## Density of Fe4AsP (P4mm) as a function of biaxial strain in the (001) plane

The density of Fe4AsP (P4mm) was to be brought to 7.635 g/cm³, within 0.020 g/cm³, by choice of the biaxial strain in the (001) plane. The runs used SevenNet-0 in SevenNet. The set of settings was fixed in advance at -2.4, -1.2, 0, +1.2 and +2.4 %, so runs could be made at these values only.

A first run at -2.4 % gave 7.784 g/cm³. Because stretching a crystal usually lowers its density and the value so far was too high, the setting -1.2 % was tried next. It gave 7.681 g/cm³. The right way, but not far enough: a run at 0 %, further along, gave 7.577 g/cm³. Results for -1.2 % and 0 %, neighbouring settings, fell on either side of 7.635 g/cm³, both outside the tolerance, so no setting was found. The result for -1.2 %, 7.681 g/cm³, was the closest. On a straight line between the two results the target would be reached at about -0.7 %.